Tuning the mean nearest-neighbour distance of BiSbTe2Se (single layer) by biaxial strain in its plane

This search looks for the biaxial strain in its plane at which BiSbTe2Se (single layer) has a mean nearest-neighbour distance of 2.9624 Å, within 0.0007 Å. Each run uses PET-OMAD-S in UPET 0.3.1. Runs are available only at -1, 0, +1 and +2 %.

The first run, at 0 %, gives 2.9687 Å. The last result was too high. The next setting was chosen on the side indicated by a known effect. That effect is that stretching a crystal usually moves its atoms apart. With -1 %, the value is 2.9620 Å. No further runs are needed. The tolerance is met. By interpolation, the setting for exactly 2.9624 Å is about -0.94 %.